# Finding a target volume per atom among crystals of space group P-6m2

I want to find which of 13 crystals of space group P-6m2 has a volume per atom of 13.87 Å³, within 0.60 Å³. I calculate the volume per atom for one candidate at a time with PBE in VASP.

Candidates with their mean atomic mass, known in advance:

| candidate | mean atomic mass (u) |
|---|---|
| Tl3BrF2 | 121.8 |
| SrCo6As4 | 67.4 |
| HfNbAlC | 77.6 |
| AlInSn4P2 | 84.8 |
| MgCd3 | 90.4 |
| NiCu11 | 63.1 |
| Al6NiCu | 35.5 |
| TiSiO4 | 23.3 |
| Mo2SiC | 58.0 |
| AlInCu2Pt2 | 109.8 |
| AgSn2Bi2Sb | 147.5 |
| LiCo6B4 | 36.7 |
| Zr4GaIn | 91.6 |

I go by a trend among crystals of space group P-6m2: a higher mean atomic mass usually comes with a larger volume per atom. Starting with Mo2SiC, I get a volume per atom of 12.58 Å³. That falls short, so I went to a higher mean atomic mass with SrCo6As4 (67.4 u): 13.77 Å³. This is within tolerance, so the search ends here after two runs.